Which of 9 crystals that contain molybdenum has a volume per atom of 15.8 Å³, within 0.4 Å³? The volume per atom is calculated for one candidate at a time with PBE in VASP.

For all candidates, the mean atomic mass is known in advance, as given in the following table.

```
candidate,structure,mean atomic mass (u)
TaWMo2CN3,P3m1,76.34
ZrTa2Nb2MoN6,P-6,68.24
WMoN2,P-6m2,76.95
Fe3Mo3Sn2,P-6m2,86.60
MoPb2,P6_222,170.12
W3Mo,P4_2/mmc,161.87
Er3Hf6NiMo4,P6_3/mmc,143.94
PtIrMo6,P-4m2,120.38
WMoSiN,Pmm2,80.47
```

For crystals that contain molybdenum, earlier results indicate that the volume per atom is mostly larger when the mean atomic mass is higher. The search makes use of this.

The search begins with ZrTa2Nb2MoN6. Its volume per atom is 11.8 Å³. Since the result is too low, the next candidate should have a higher mean atomic mass. We choose PtIrMo6, with 120.38 u, and obtain 15.6 Å³. With this result, the crystal sought has been found, after two runs in total.